At what biaxial strain in the (111) plane does AlN (rock salt) reach a density of 4.246 g/cm³, to within 0.020 g/cm³? Calculations with PBEsol in Quantum ESPRESSO can settle this. For this one, runs can be done at -2, -1, 0, +1 and +2 % and nowhere in between.

The run at 0 % is the starting point, and it yields 4.102 g/cm³. The value so far is too low. Since stretching a crystal usually lowers its density, the next setting to try is -1 %, and that gives 4.178 g/cm³. Drawing a straight line through the last two points puts the target near -1.9 %. The closest setting I can use is -2 %, and it gives 4.256 g/cm³. That meets the target within the tolerance, and the search ends here.

For reference, here are all the runs described above, in the order they were made:

| strain (%) | density (g/cm³) |
|---|---|
| 0 | 4.102 |
| -1 | 4.178 |
| -2 | 4.256 |